Matching a target net spin moment per atom across crystals that contain nickel

This page follows a search among 13 crystals that contain nickel for a net spin moment per atom of 1.339 μB, within 0.060 μB. Each candidate gets its own MS2 calculation in VASP. The crystal structures used here are relaxed beforehand with PBE.

We start from the density of states near the Fermi level of each candidate, which earlier calculations provide. These values appear in the table below.

```
candidate,structure,DOS within 0.2 eV of the Fermi level (states/eV per atom)
MnInNiSn,F-43m,0.44
FeNi,P4/mmm,0.64
MnNiGeSn,F-43m,0.60
CoNiRu2Si4,Pm,0.20
CrFeNi3Pt3,P-4m2,0.82
FeNi3,Cu3Au type,0.61
FeCoNi2B2,Fmm2,0.53
Co2Ni2SiGe,P3m1,0.48
FeNi,P4mm,0.69
Fe2Ni5Pt,Pmmm,0.61
Nb2Ni3Ag,R-3m,0.89
CoNi2PtB2,Fmm2,0.59
FeNi3Pt,I4mm,0.78
```

We choose candidates using a trend from earlier results for crystals that contain nickel: where the density of states near the Fermi level is higher, the net spin moment per atom is mostly larger.

For FeNi (P4mm), the first candidate, we get 1.699 μB.

We need a lower result, so we take CoNi2PtB2, with a lower density of states near the Fermi level of 0.59 states/eV per atom. The calculation gives 0.219 μB.

Fitting a straight line to the last two results gives about 0.67 states/eV per atom for the density of states near the Fermi level. The closest candidate left is FeNi (P4/mmm) (0.64 states/eV per atom), which yields 1.704 μB.

This is too high, so we move to a crystal with a lower density of states near the Fermi level: MnNiGeSn, with 0.60 states/eV per atom. It gives 1.135 μB.

This is too low, so we move to a crystal with a higher density of states near the Fermi level: FeNi3, with 0.61 states/eV per atom. It gives 1.335 μB.

This is the crystal we look for, and no further candidates are needed.